Search for the biaxial strain in its plane that brings the band gap of AlB3P2N2 (single layer) to 1.86 eV, within 0.05 eV, using PBE calculations in VASP 6.6.1. Structures were relaxed beforehand with PBEsol. The available settings are -3, -1.5, 0, +1.5 and +3 %. No runs are possible between or beyond them.

At 0 % the result is 1.62 eV.
Since the value is too low and one run cannot show the trend, a run at -3 % follows. It gives 1.06 eV.
A straight line through the last two runs reaches the target at about +1.3 %. Nearest available setting is +1.5 %, which gives 1.85 eV.
1.85 eV at +1.5 % meets the target of 1.86 eV. Done in three runs.